This search targets an ionisation energy of 5.255 eV (within 0.020 eV) among 9 films that contain arsenic. I calculate candidates one by one with LDA in PySCF. The structures used here had been relaxed beforehand with PBE, a different method. I start from the band gap values of the candidates, known from earlier calculations and collected in the following table.

| candidate | crystal structure | film | band gap (eV) |
|---|---|---|---|
| Ga5Sb2As3(110) | – | 10 Å, Sb at the surface | 0.27 |
| InAs(110) | zinc blende | 8.8 Å | 0.71 |
| AlInSbAs(110) | P222_1 | 13.1 Å | 0.79 |
| Ga5As3P2(110) | – | 10 Å, P at the surface | 0.81 |
| Al5AsP4(11-20) | R3m | 3.9 Å | 2.19 |
| AlInAs2(11-20) | R3m | 6.3 Å | 0.47 |
| AlIn2As2P(010) | Cm | 8.4 Å | 1.18 |
| BAs(110) | zinc blende | 15.3 Å | 0.36 |
| GaAs(110) | – | 10 Å, As at the surface | 0.78 |

For films that contain arsenic, earlier results indicate that the ionisation energy is mostly higher where the band gap is larger. This guides my choice. I begin with GaAs(110) and find an ionisation energy of 5.009 eV. The value lies below the target, so I select AlIn2As2P(010), with a larger band gap of 1.18 eV. I find 5.326 eV. The value lies above the target, so I select Ga5As3P2(110), with a smaller band gap of 0.81 eV. I find 5.254 eV. This crystal is the one sought, as its value is close enough to 5.255 eV to meet the tolerance.